## Setting the volume per atom of AlBAs2 (R3m) by adjusting the strain along [0001] under uniaxial stress

The task is to find the strain along [0001] under uniaxial stress at which AlBAs2 (R3m) has a volume per atom of 18.182 Å³, to within 0.020 Å³. The volume per atom is calculated with PET-OMAD-S in UPET 0.3.1. Keep in mind that the crystal can be computed at -1.5, 0, +1.5 and +3 % only.

The first run, at +1.5 %, gives 18.320 Å³.

It is known that stretching a crystal usually gives it more volume. Since the value so far is too high, this points the search toward -1.5 %, and that setting gives 18.048 Å³.

From a straight line through the two latest points, the target should be near 0.0 %. At 0 %, the nearest possible setting, we get 18.172 Å³.

No more runs are needed, since this result is within the tolerance of the target.